## Share of Na replaced by Ag as a means of setting the mean nearest-neighbour distance of NaAlO2 (R-3m)

This section determines the share of Na replaced by Ag at which NaAlO2 (R-3m) attains a mean nearest-neighbour distance of 2.0380 Å, within 0.0020 Å, using PBEsol calculations carried out in the unnamed plane-wave code. Calculations are available at 0, 33.3, 66.7 and 100 % and at no other settings.

The search opens with a run at 33.3 %, which gives 2.0528 Å.

Because one result cannot indicate the direction, and this one lies above the target, a second point at 0 % is calculated. It comes out at 2.0390 Å.

With this result inside the tolerance, the search stops here, having taken two runs.